A search by minimum direct gap among crystals of space group P-3m1

Calculations with optB88-vdW in SIESTA 5.4.2, one candidate at a time, should find which of 13 crystals of space group P-3m1 has a minimum direct gap of 0.5 eV within 0.1 eV.

Earlier calculations give the volume per atom of each candidate, as the following table lists.

| candidate | volume per atom (Å³) |
|---|---|
| LaYAl2O6 | 13.0 |
| La2O3 | 16.6 |
| Sb2Te3 | 35.0 |
| ZrSnS4 | 23.0 |
| Sc2Ge2Te5 | 29.4 |
| K2PtF6 | 14.3 |
| Sc2Ge2Se5 | 24.1 |
| SrCd2As2 | 26.3 |
| GeBi4Te7 | 34.3 |
| KAlMo2O8 | 15.7 |
| LuYAl2O6 | 11.8 |
| Sc4GeTe7 | 29.9 |
| Mg2H2O3 | 8.7 |

Earlier results for crystals of space group P-3m1 guide the search. In these crystals, the minimum direct gap is mostly smaller when the volume per atom is larger.

1. We begin with KAlMo2O8 and obtain 3.7 eV.
2. Since the value is too high, we choose GeBi4Te7, with a larger volume per atom of 34.3 Å³. The calculation gives 0.5 eV.

This crystal is therefore the one the search looks for.